This section searches 17 crystals that contain germanium for a crystal with a formation energy of −2.0015 eV/atom, allowing a deviation of 0.0500 eV/atom. Calculations with MACE-MPA-0 in MACE are carried out for one candidate after another.

The following table summarizes the volume per atom of the candidates, as obtained in earlier calculations.

| candidate | structure | volume per atom (Å³) |
|---|---|---|
| GeSn2Pb3 | Imm2 | 36.66 |
| ZrGeSb | P4/nmm | 20.95 |
| Pd4SiGe | Pmmn | 14.92 |
| TaSiGe | Cm | 15.58 |
| GeSn2Pb2 | R3m | 35.65 |
| SiGe4Sn3C2 | Cm | 20.88 |
| Zn2SiGeP4 | Pc | 20.15 |
| LiOsGe2O6 | Fm-3m | 11.45 |
| SiGe3O8 | Cmmm | 9.27 |
| Ir7SiGe | P3m1 | 14.95 |
| TiPd6Si3Ge3 | P3m1 | 15.93 |
| GeSnSe4 | Imma | 25.86 |
| Ge3Sn | P3m1 | 26.22 |
| Co4SiGe3 | R3 | 11.96 |
| NbMnGe4 | C2/m | 15.89 |
| HfTiSiGe | P2_1/m | 16.56 |
| Si2GeSnSe8 | Pmmm | 24.19 |

For crystals that contain germanium, earlier results show a general trend: where the volume per atom is larger, the formation energy is mostly higher. This trend guides the choice. The first candidate is Si2GeSnSe8, whose formation energy comes out as −0.0401 eV/atom. Because the last result is too high, the search moves to a crystal with a smaller volume per atom, namely SiGe3O8 (9.27 Å³). The result is −2.0260 eV/atom. This crystal meets the target of −2.0015 eV/atom within the tolerance, and the search ends after two runs.